**Finding a given maximum zone-centre phonon frequency without LO shift among crystals that contain arsenic**

Candidates: 13 crystals that contain arsenic. Target maximum zone-centre phonon frequency without LO shift 379 cm⁻¹ ± 9 cm⁻¹. One calculation per candidate, PET-OMat-S, UPET.

Bulk modulus for each candidate, from earlier calculations:

| candidate | structure | bulk modulus (GPa) |
|---|---|---|
| Al5As4P | Imm2 | 70 |
| Ga2In2SbAs3 | R3m | 47 |
| Al4HgAs4Se | R3m | 62 |
| B7As2P3N2 | Imm2 | 170 |
| Al5Sb4As | R3m | 51 |
| GaIn2As3 | I-4m2 | 52 |
| Ga2InBiAs2 | P3m1 | 42 |
| Al5As2P3 | Cm | 76 |
| Al3In2Sb3As2 | Cm | 49 |
| AlGa4As5 | I-4 | 61 |
| In7As2P3N2 | Imm2 | 65 |
| Al3Ga2As4N | I-4m2 | 76 |
| Al2InSb2As | P3m1 | 49 |

Among crystals that contain arsenic, those with a higher bulk modulus have mostly had a higher maximum zone-centre phonon frequency without LO shift in earlier results, so the search uses bulk modulus as a guide.

1. Al5As2P3 first. Result 424 cm⁻¹.
2. Too high, so the search moves to a lower bulk modulus. Al5As4P, with 70 GPa, gives 413 cm⁻¹.
3. Above target, so lower bulk modulus next: Al4HgAs4Se, bulk modulus 62 GPa, gives 379 cm⁻¹.

That meets the target of 379 cm⁻¹, so this crystal is the one looked for. Stopped after three runs.